To find a maximum zone-centre phonon frequency without LO shift of 207 cm⁻¹, within 9 cm⁻¹, among 10 crystals that contain palladium, we calculate the maximum zone-centre phonon frequency without LO shift of single candidates in turn, with PET-OMat-S in UPET 0.3.1.

Each candidate's mean atomic mass is already available. The table below collects these values.

```
candidate            mean atomic mass (u)
Ni2Cu3Pd4Sn3 (P3m1)                 90.82
Pd3Pt5 (I4/mmm)                    161.83
Fe2CoNi2Pd3 (Amm2)                  75.91
PdS (P4_2/mmc)                      69.24
PdPtSn8 (C222)                     125.12
InAu2Pd (P4/mmm)                   153.79
Ag3Pd (I4/mmm)                     107.51
Ti3Pd3Si2Ge (P-62m)                 65.74
PdRuSi2 (P4/mmm)                    65.91
MnNi5Pd6 (P4/mmm)                   82.24
```

A useful guide comes from earlier results for crystals that contain palladium. Those with a higher mean atomic mass mostly have a lower maximum zone-centre phonon frequency without LO shift, so we pick candidates with this in mind.

The search opens with Ti3Pd3Si2Ge. Its maximum zone-centre phonon frequency without LO shift is 369 cm⁻¹. The value lies above the target. Moving to a higher mean atomic mass, we calculate PdPtSn8, whose mean atomic mass is 125.12 u, and get 152 cm⁻¹. A straight line through the last two results puts the target at a mean atomic mass of about 110.07 u. Among the crystals left, Ag3Pd comes nearest, with 107.51 u, and it gives 173 cm⁻¹. A linear estimate from the last two results points to a mean atomic mass of about 79.00 u. Of those left, Fe2CoNi2Pd3 is nearest at 75.91 u. It gives 244 cm⁻¹. The last two results, joined by a straight line, reach the target at a mean atomic mass of roughly 92.38 u. Ni2Cu3Pd4Sn3, with 90.82 u, is the nearest candidate left, and its result is 208 cm⁻¹. That is close enough to the target of 207 cm⁻¹, so this crystal is our answer.